Determination of the biaxial strain in the (100) plane that sets the mean nearest-neighbour distance of Ba2ZrTiO6 (P4/mmm)

Target: a mean nearest-neighbour distance of 2.145 Å for Ba2ZrTiO6 (P4/mmm), within 0.002 Å. Variable: biaxial strain in the (100) plane. Method: rigid-ion Morse in LAMMPS 22 Jul 2025. Only the settings -2.4, -1.6, -0.8 and 0 % are accessible to the calculations.

Starting point: 0 %, with a result of 2.178 Å. The current value is too high. Since stretching a crystal usually moves its atoms apart, the next run moves to -0.8 %, which gives 2.168 Å. A straight line through the two latest results gives about -2.64 %. The nearest setting that can be used is -2.4 %. It gives 2.146 Å. That lies within the tolerance, so no further run is needed. Total: three runs.